# Which of the films with (10-10) faces that contain iron has the wanted surface energy

We seek, among 12 films with (10-10) faces that contain iron, one with a surface energy of 2.87 J/m² (tolerance 0.10 J/m²). Candidates are calculated one by one with PET-OMat-S in UPET.

Earlier calculations give the mean nearest-neighbour distance of each candidate, listed below.

| candidate | crystal structure | film | mean nearest-neighbour distance (Å) |
|---|---|---|---|
| Fe2Co3Ge(10-10) | P-3m1 | 10.3 Å | 2.389 |
| FeCo8Ni3(10-10) | P-31m | 7.4 Å | 2.401 |
| TiFeS2(10-10) | P-3m1 | 11.6 Å | 2.350 |
| CrFe2(10-10) | P-3m1 | 6.9 Å | 2.380 |
| FeGe(10-10) | P6/mmm | 15.7 Å | 2.446 |
| FeCo2Si6(10-10) | P-3m1 | 6.5 Å | 2.292 |
| Be2Fe(10-10) | P6_3/mmc | 3.6 Å | 2.141 |
| Fe3Co3NiPd2(10-10) | P31m | 11.5 Å | 2.459 |
| FeAuTe2(10-10) | P-3m1 | 14.3 Å | 2.690 |
| FePd(10-10) | NiAs type | 9.2 Å | 2.589 |
| Fe2Ni(10-10) | P-3m1 | 7.0 Å | 2.407 |
| RbFeCl3(10-10) | P6_3/mmc | 12.2 Å | 2.657 |

Earlier results for films with (10-10) faces that contain iron show that those with a larger mean nearest-neighbour distance mostly have a lower surface energy. This guides the choice.

Starting with FeAuTe2(10-10), the calculated surface energy is 0.26 J/m². The value is too low. Moving to a smaller mean nearest-neighbour distance, FeCo2Si6(10-10) (2.292 Å) gives 1.68 J/m². Too low. We therefore take Be2Fe(10-10), whose mean nearest-neighbour distance is smaller (2.141 Å), and obtain 2.84 J/m². That matches the target within the tolerance, and the search is complete after three runs.